At what biaxial strain in the (001) plane does the volume per atom of Zr4TaNbMo2N8 (Fmm2) reach 11.26 Å³, within 0.03 Å³? We answer this with PET-MAD-S 1.6 calculations in UPET. We can carry out calculations at 0, +1, +2 and +3 %, and at no other settings.

At +2 % the result is 11.41 Å³. Stretching a crystal usually gives it more volume, as is well established. With the value too high, the search moves to +1 % and obtains 11.25 Å³. This is close enough to 11.26 Å³, and the search ends after two runs. An interpolation puts exactly 11.26 Å³ at about +1.06 %.